The task is to find the biaxial strain in its plane at which GaS (single layer) has an electron affinity of 4.2 eV, within 0.1 eV. The calculations use PBE in the unnamed plane-wave code. Runs are possible only at 0, +1.2, +2.4 and +3.6 %.

A first calculation at 0 % yields 4.0 eV.

At the extreme setting of the first run, the value is too low. This leaves settings on one side only. The search moves to +1.2 %. It gives 4.2 eV. This lies within the tolerance. The search ends after two runs.